### Matching a target maximum zone-centre phonon frequency without LO shift within crystals of space group R3m

I looked for a crystal among 9 crystals of space group R3m whose maximum zone-centre phonon frequency without LO shift is 645 cm⁻¹, allowing 10 cm⁻¹ either way, using PET-MAD-S 1.6 in UPET on one candidate at a time. I list the mean nearest-neighbour distance of each candidate here, as known from earlier calculations.

```
candidate   mean nearest-neighbour distance (Å)
HfNbC                                     2.215
InGaZnO4                                  1.983
Si5Sn3C6                                  1.957
GaAgSn                                    2.829
MgZn3HgS5                                 2.366
InCuSeS                                   2.414
VMoC2                                     1.974
CuGeAsSe                                  2.370
Zr2TaNb2N5                                2.216
```

The choice is guided by earlier results for crystals of space group R3m, where a larger mean nearest-neighbour distance has mostly come with a lower maximum zone-centre phonon frequency without LO shift. I start with MgZn3HgS5, which gives 394 cm⁻¹. The value falls short, so the next candidate is HfNbC, with the smaller mean nearest-neighbour distance of 2.215 Å. I get 584 cm⁻¹. To bring the value up I go to a smaller mean nearest-neighbour distance: InGaZnO4 at 1.983 Å gives 645 cm⁻¹. The result is close enough to 645 cm⁻¹, which makes this the crystal I was after.